At which strain along [0001] under uniaxial stress does the mean nearest-neighbour distance of YSc2InN4 (R-3m) come to 2.2793 Å, within 0.0007 Å? Calculations with PBEsol in VASP answer this. Only the settings -3.6, -2.4, -1.2 and 0 % can be run.

The search starts at 0 %, which gives 2.2842 Å.

Value so far: too high. Known behaviour: stretching a crystal usually moves its atoms apart. Next setting: -2.4 %, result 2.2749 Å.

From a straight line through the two latest results, the target falls at roughly -1.3 %. The closest available setting is -1.2 %. It yields 2.2793 Å.

The run at -1.2 % gives 2.2793 Å, which meets the target of 2.2793 Å. Total: three runs.